The question addressed is which of 11 crystals that contain zinc has a minimum optical phonon frequency of 107.47 cm⁻¹, within 4.00 cm⁻¹. The minimum optical phonon frequency is calculated one candidate at a time with SevenNet-0+D3(BJ) in SevenNet 0.13.0. For each candidate, the bulk modulus has been determined in earlier calculations. These values are collected in the table below.

<table>
<tr><th>candidate</th><th>structure</th><th>bulk modulus (GPa)</th></tr>
<tr><td>MgZnCd2O4</td><td>P3m1</td><td>108.2</td></tr>
<tr><td>Mg2Zn2CdO5</td><td>R3m</td><td>119.4</td></tr>
<tr><td>Zn3CdO4</td><td>Cm</td><td>128.3</td></tr>
<tr><td>MgZnSi2O6</td><td>R3</td><td>172.3</td></tr>
<tr><td>MgZn2CdO4</td><td>P3m1</td><td>119.3</td></tr>
<tr><td>Zn4TeSe3</td><td>P3m1</td><td>60.1</td></tr>
<tr><td>HfZn2O4</td><td>spinel</td><td>164.6</td></tr>
<tr><td>Zn5SeS4</td><td>Imm2</td><td>73.9</td></tr>
<tr><td>MgZnCl4</td><td>C2/m</td><td>22.3</td></tr>
<tr><td>ZnBe2Cd3O6</td><td>P1</td><td>121.6</td></tr>
<tr><td>MgZnCo4O8</td><td>F-43m</td><td>279.0</td></tr>
</table>

In choosing candidates, use is made of earlier results for crystals that contain zinc, in which a higher minimum optical phonon frequency was mostly found where the bulk modulus was higher.

A first calculation was made for ZnBe2Cd3O6, giving 59.92 cm⁻¹. To bring the result up, a candidate with a higher bulk modulus is needed. The next calculation is for MgZnSi2O6, with a bulk modulus of 172.3 GPa, and gives 154.69 cm⁻¹. Drawing a straight line through the last two results gives a bulk modulus of about 147.0 GPa for the target. Among those left, HfZn2O4 (164.6 GPa) is nearest, and it yielded 104.77 cm⁻¹. With this result, the crystal sought is identified, and the search is stopped.